The question considered here is at which share of Pt replaced by Al the distance to the site's neighbours of BaPt (NiAs type) reaches 2.742 Å, to within 0.020 Å. It is answered by calculations with r2SCAN in VASP 6.6.1. Calculations can be performed only at the following settings: 0, 6.25, 12.5 and 25 %.

Starting at 25 %, one obtains 2.421 Å. The next run uses 12.5 % and gives 2.455 Å. It was chosen because the first run, at a setting at one end of the range, had given a value that was too low, which left only settings on one side.

The direction was right, the distance too small. A run at 6.25 %, beyond the last setting, gives 2.509 Å. Although the change moved toward the target, it fell short, so the search proceeds further, to 0 %. The result there is 2.731 Å. This result agrees with the target of 2.742 Å within the tolerance, and the search ends after four runs.